I want to find which of the 11 crystals that contain selenium reaches a minimum direct gap of 2.28 eV, within 0.20 eV. To answer this I calculate one candidate at a time with mTASK in VASP. I did not relax the structures in this step. They had been relaxed with HSE06+D3 beforehand.

I start from the mean atomic mass, which is available for all candidates:

| candidate | structure | mean atomic mass (u) |
|---|---|---|
| Sb2TeSe2 | R-3m | 106 |
| Se2C | rutile | 57 |
| Bi2TeSe2 | R-3m | 141 |
| SeCO | R3m | 36 |
| Mg2Al2Se5 | P-3m1 | 55 |
| H4SeCN2 | P2_1/c | 15 |
| Se2C | P4_2/mnm | 57 |
| MoSe2 | P6_3/mmc | 85 |
| GaSe | R-3m | 74 |
| Ga7InTe3Se5 | P3m1 | 86 |
| Mo2SeS3 | Pm | 61 |

Earlier results for crystals that contain selenium show that those with a higher mean atomic mass mostly have a smaller minimum direct gap. This relation guides the choice among the candidates.

The first calculation, for Mg2Al2Se5, gives a minimum direct gap of 3.48 eV. Above the target, so next comes MoSe2, whose mean atomic mass is higher at 85 u. It gives 1.70 eV. A straight line through the last two results puts the target at a mean atomic mass of about 75 u. Of the remaining candidates, GaSe comes nearest (74 u), and it gives 2.29 eV. That is within tolerance of the target, so this is the crystal the search was for.